Determining the strain along [001] under uniaxial stress needed for a given Fermi velocity of HgSnTeSe (Pmm2)

We wish to determine the strain along [001] under uniaxial stress that brings the Fermi velocity of HgSnTeSe (Pmm2) to 7.278 ×10⁵ m/s, to within 0.005 ×10⁵ m/s. The calculations are made in VASP with SCAN. The calculations can be carried out only at the following settings: -3, -2, -1 and 0 %.

The first run, at 0 %, gives 7.209 ×10⁵ m/s. With the first run at an end of the range and its result too low, the remaining candidates lie on one side. -1 % is run next and gives 7.254 ×10⁵ m/s.

Assuming a straight line through the two most recent points, we expect the target at about -1.5 %. The run at -2 %, the nearest available setting, gives 7.281 ×10⁵ m/s. The value agrees with the target of 7.278 ×10⁵ m/s within the tolerance, which concludes the search after three runs.